Effect of pressure on the lattice parameter a of Ba2SrTi3O9 (Cmmm)

The pressure is varied until the calculated lattice parameter a of Ba2SrTi3O9 (Cmmm) comes within 0.01 Å of 5.59 Å. All runs use PBEsol in VASP 6.6.1. The setting can take only the values 0, 5, 10 and 20 GPa, and no others are available for calculation.

A first calculation at 20 GPa gives a value of 5.42 Å. At this stage the result was too low. It is known that pressure usually shortens the lattice parameters. Accordingly, the search moved to 10 GPa, where the calculated value was 5.49 Å. A straight line through the last two runs reaches the target at about -4.3 GPa. The nearest available setting, 0 GPa, gives 5.59 Å. This result lies within the tolerance, and the search ended.